Using LDA in GPAW, we search for the shear strain between [100] and [001] that brings the mean nearest-neighbour distance of MnFeCo3Pd3 (Pmmm) to 2.4920 Å, accepting any result within 0.0020 Å. The setup allows runs at 0, +1.5, +3 and +4.5 % only, and nothing in between.

The search begins at 0 %, with a result of 2.5146 Å. The first run already used the setting at the end of the range, and its value came out too high. Only settings on one side remain, so the next run used +1.5 %, which gave 2.5039 Å. Drawing a straight line through the last two results puts the target at roughly +3.2 %. The next run was therefore at +3 %, the nearest available setting, and gives 2.4910 Å. This lies close enough to the target value of 2.4920 Å, so no further runs are needed.

The table below lists all runs described above, in the order in which they were made.

| strain (%) | mean nearest-neighbour distance (Å) |
|---|---|
| 0 | 2.5146 |
| 1.5 | 2.5039 |
| 3 | 2.4910 |